Using VASP and r2SCAN+rVV10, we sought the biaxial strain in its plane at which the band gap of HfSeS (single layer) comes to 1.309 eV, with a tolerance of 0.020 eV. All crystal structures had been relaxed with r2SCAN before these calculations. The possible settings are -1, 0, +1 and +2 %, and no others.

Starting at 0 %, we obtain 1.139 eV. Since the value is too low and one run leaves the direction open, we test +1 % and get 1.264 eV.

Still short of the target after the last step, we go further to +2 %, which yields 1.381 eV. The search ends without a match. The target, 1.309 eV, lies between the results for the neighbouring settings +1 % and +2 %, yet both miss it by more than the tolerance. +1 % comes closest, at 1.264 eV. Linear interpolation puts the target near +1.4 %.